# Which strain along [001] under uniaxial stress brings MgO (rock salt) to the wanted minimum direct gap?

This report tracks a search: we vary the strain along [001] under uniaxial stress for MgO (rock salt) until its minimum direct gap reaches 8.28 eV within 0.01 eV, calculating with evGW0@r2SCAN in VASP. All structures have already been relaxed with r2SCAN, and we use them as they are. At present the workflow accepts just the settings -2, -1, 0, +1 and +2 %.

The first run, at 0 %, gives 8.19 eV. Since the value is too low and one point gives no direction, we make a second run at -1 %. It yields 8.24 eV. By a linear estimate, the target lies at about -1.8 %. The run at -2 %, the nearest available setting, gives 8.28 eV. With 8.28 eV at -2 %, we reach the target after three runs.

The table below lists all runs described above, in the order in which we made them.

| strain (%) | minimum direct gap (eV) |
|---|---|
| 0 | 8.19 |
| -1 | 8.24 |
| -2 | 8.28 |